We want to find, among 12 sheets that contain sulfur, a crystal with a minimum direct gap of 1.40 eV, allowing 0.03 eV either way. The minimum direct gap is calculated one candidate after another with r2SCAN+rVV10 in VASP 6.6.1.

We start from what earlier calculations have already established, namely the mean nearest-neighbour distance of each candidate, given in the table that follows.

```
candidate	form	mean nearest-neighbour distance (Å)
WMoSe2S2	2 layers	2.45
Ge5Sn3Se4S4	single layer	2.50
W2Te3S	2 layers	2.56
SiSeS	2 layers	2.37
Pt2SnS6	single layer	2.41
MoTeS	single layer	2.52
ScGe2SbS5	single layer	2.63
GeS	4 layers	2.42
GeSn2Se3S3	single layer	2.54
Hf2TiS6	2 layers	2.46
Sb4Se3S3	single layer	2.74
W2TeS3	2 layers	2.45
```

Earlier results for sheets that contain sulfur show that mean nearest-neighbour distance and minimum direct gap mostly move in opposite directions, so that a larger mean nearest-neighbour distance tends to go with a smaller value of minimum direct gap. We use this to guide the choice among the candidates.

1. Beginning with W2Te3S, we find 1.14 eV.
2. This is too low, so we turn to a crystal with a smaller mean nearest-neighbour distance: Ge5Sn3Se4S4, whose mean nearest-neighbour distance is 2.50 Å. It gives 1.31 eV.
3. The straight line through the two latest results meets the target at a mean nearest-neighbour distance of about 2.47 Å. Among the remaining crystals Hf2TiS6, with 2.46 Å, is closest, and its result is 1.39 eV.

So the answer is Hf2TiS6, with 1.39 eV, found after three runs.